The question is at which share of Cd replaced by Zn the lattice parameter a of Cd5Se2S3 (Cm) reaches 13.73 Å, within 0.06 Å. I answered it with PBE calculations in the unnamed code. Runs are only possible at 0, 40, 60, 80 and 100 %, so I'll stick to those.

I started at 0 % and got 14.15 Å. With the first run placed at one end of the range of settings and its result too high, all remaining candidates lie on a single side. Among them, 40 % comes next, and it gives 13.72 Å. That meets the target within the tolerance, after two runs.